### Screening crystals that contain cadmium by band gap

This part of the data set looks for a crystal among 12 crystals that contain cadmium whose band gap is 0.74 eV, to within 0.06 eV. Candidates are calculated one after the other with PBE in ABINIT.

The following table lists the candidates together with their mean nearest-neighbour distance, which earlier calculations had already provided.

```
candidate    structure  mean nearest-neighbour distance (Å)
BaCd2Sb2         P-3m1                                3.056
Zn2CdSe3         I-4m2                                2.524
BaCd2P2          P-3m1                                2.805
MgCdTeS            R3m                                2.626
ScInCdSe4         P222                                2.617
CdS        zinc blende                                2.567
MgCd3S4           Amm2                                2.518
MgCd2S3         P6_3mc                                2.517
CdS          rock salt                                2.748
MgCdTe2           P3m1                                2.836
CdHgSeS           P3m1                                2.608
BeCdSeS           P3m1                                2.308
```

In earlier results for crystals that contain cadmium, a smaller band gap mostly appears together with a larger mean nearest-neighbour distance, and the search used this relation to decide which candidates to calculate. The first candidate is Zn2CdSe3, which gives 0.81 eV. That result is too high, so the next candidate is a crystal with a larger mean nearest-neighbour distance: CdS (zinc blende), whose mean nearest-neighbour distance is 2.567 Å. It gives 1.02 eV. Contrary to the rule of thumb, CdS (zinc blende) took the value further from the target. The mean nearest-neighbour distance evidently does not decide the outcome by itself, and the search goes on. To bring the value down, the search turns to ScInCdSe4, which has a larger mean nearest-neighbour distance of 2.617 Å. Its result is 1.05 eV. The result for ScInCdSe4 moved away from the target, against the rule of thumb, which shows that the mean nearest-neighbour distance is not all that matters. The search continues from here. Since the value lies above the target, the search moves to a larger mean nearest-neighbour distance and takes CdS (rock salt) (2.748 Å), which yields 0.24 eV. A straight line through the last two results puts the target at a mean nearest-neighbour distance of about 2.667 Å. Of the candidates left, MgCdTeS comes closest, with 2.626 Å, and gives 0.76 eV. With this the search ended, since this crystal meets the target of 0.74 eV, after five runs in total.